Finding a crystal with a set effective hole mass among crystals of three elements

The target is an effective hole mass of 1.315 mₑ, within 0.070 mₑ. The candidates are 15 crystals of three elements. Each run uses LDA (VWN) in FLEUR on one candidate. The structures used here come from an earlier relaxation with PBE.

For each candidate, the minimum direct gap is already known from previous calculations. The table collects these values.

```
candidate         structure  minimum direct gap (eV)
K3BrCl2               P-3m1                      4.3
ZrGeO4                 Cmmm                      1.2
LiCuS              P6_3/mmc                      0.7
Sr3PbF8               Pm-3m                      5.5
MgZn3O4                Amm2                      1.2
Li6HgO4            P4_2/nmc                      1.8
ZnSiN2                  R3m                      0.7
Sc5Al3N8                 Pm                      0.4
Zn5PbS6                P3m1                      1.2
YTaO4                 P-4m2                      2.7
Sc2SeO2              I4/mmm                      1.9
CsSnBr3    cubic perovskite                      0.6
CsPbBr3    cubic perovskite                      1.6
Zn2SeS                 P3m1                      1.1
LiAlO2                 R-3m                      6.2
```

Within crystals of three elements, the effective hole mass is mostly larger where the minimum direct gap is larger. This rule from earlier results directs the search.

Candidate 1 is Sc2SeO2, with an effective hole mass of 0.494 mₑ. This result is too low. A crystal with a larger minimum direct gap is therefore next. This is K3BrCl2, with a minimum direct gap of 4.3 eV. It gives 1.326 mₑ. The result matches the target of 1.315 mₑ within the tolerance. The search ends with this crystal.